The pressure at which Cd2TeSe (P3m1) reaches the wanted band gap

For Cd2TeSe (P3m1), we want a band gap of 0.770 eV (within 0.008 eV) and ask which pressure gives it. Calculations with r2SCAN in GPAW were used to find out. Our choice was restricted to the settings we could actually run, which were 0, 2, 4 and 8 GPa.

The first run, at 0 GPa, gives 0.673 eV.

The value from the first run, at the extreme setting, was too low. With only one direction left to go, we moved on to 4 GPa. This run gave 0.774 eV.

This meets the target of 0.770 eV within the tolerance, which ends the search.

An interpolation between the runs puts the exact value of 0.770 eV at about 3.84 GPa.